TiSi2GeO8 (P3m1): finding the pressure that gives the wanted lattice parameter c

Here we look for a pressure that brings the lattice parameter c of TiSi2GeO8 (P3m1) to 8.99 Å. The tolerance is 0.02 Å. The runs use rigid-ion Morse in LAMMPS 22 Jul 2025. Pick from 0, 5, 10, 15 and 20 GPa. Those are the only settings we can run.

Our first setting is 0 GPa. It gives 9.05 Å.

With the value too high, we look to what we know: pressure usually shortens the lattice parameters. This points to 10 GPa, which gives 8.87 Å.

A straight line through the last two points meets the target at roughly 3.3 GPa. So we try 5 GPa next. The result is 8.95 Å.

The settings 0 GPa and 5 GPa are neighbours, and the target of 8.99 Å lies between their results. Neither result is within the tolerance, though. The closest is 5 GPa, with 8.95 Å. A straight line between the two results reaches the target at about 3.0 GPa.